We want to find which of 12 crystals of space group Cc has a band gap of 1.8 eV, within 0.1 eV. We calculate the band gap for one candidate at a time with LDA in GPAW 26.7.0. The calculations use crystal structures that we relax beforehand with PBE.

We already know the mean atomic mass of all candidates, as the following table shows.

| candidate | mean atomic mass (u) |
|---|---|
| In2SbAs | 106.58 |
| BiSbTe3 | 142.71 |
| HfSi2N4 | 41.53 |
| Al2GaP3 | 36.10 |
| Ga2Te2S | 85.34 |
| Si2GeN4 | 26.40 |
| PdPtSi2 | 89.42 |
| Si3Ge3N8 | 29.59 |
| SiGeN2O | 28.95 |
| GaP3O9 | 23.59 |
| LiAsSe2 | 59.95 |
| In3Sb2As | 110.48 |

The choice follows a trend from earlier results. In crystals of space group Cc, the band gap is mostly smaller when the mean atomic mass is higher.

We start with SiGeN2O, whose band gap comes out at 3.6 eV. Since the last value is too high, the next candidate is Ga2Te2S, with a higher mean atomic mass of 85.34 u. We obtain 0.6 eV. A linear estimate from the last two results points to a mean atomic mass of about 62.78 u. LiAsSe2 comes closest among those left, with 59.95 u, and gives 0.6 eV. With the result below the target, we turn to a lower mean atomic mass. The candidate Si3Ge3N8 has a mean atomic mass of 29.59 u and gives 3.2 eV. A straight line through the last two results places the target at a mean atomic mass of about 45.94 u. Of the remaining candidates, HfSi2N4 comes closest (41.53 u), and it gives 1.8 eV. The search stops here, after five runs, because this crystal meets the target closely enough.